Using SevenNet-l3i5 in SevenNet 0.13.0, we look for the pressure that brings the density of AlFeBi2O6 (P4/mmm) to 8.995 g/cm³, with a tolerance of 0.010 g/cm³. The available settings are limited to 0, 1.5, 3, 4.5 and 6 GPa.

We start at 1.5 GPa and get 8.785 g/cm³. Our current value is too low, and pressure raises the density. The search therefore moves to 3 GPa, which gives 8.863 g/cm³.

Drawing a straight line through the last two results, we expect the target near 5.5 GPa. We take the closest available setting, 6 GPa, and get 8.994 g/cm³. The result falls within the tolerance, so the search is finished after three runs.

All the runs from this section are collected in the following table, in the order in which they were done.

| pressure (GPa) | density (g/cm³) |
|---|---|
| 1.5 | 8.785 |
| 3 | 8.863 |
| 6 | 8.994 |